Finding the biaxial strain in the (100) plane at which KPH2SO3 (Cm) reaches a target band gap

The aim was to find the biaxial strain in the (100) plane that brings the band gap of KPH2SO3 (Cm) to 4.555 eV, within a tolerance of 0.005 eV, on the basis of PBEsol calculations carried out in VASP. Runs can be carried out only at 0, +1, +2 and +3 %, with no intermediate settings.

The first run, at 0 %, gives 4.627 eV. With the first run placed at one end of the range of settings and its result too high, all remaining candidates lie on a single side. Among them, +1 % comes next, and it gives 4.590 eV.

A straight line through the last two runs reaches the target at about +1.9 %. The nearest available setting is +2 %, which gives 4.554 eV. Since this is within the tolerance, the search is complete after three runs.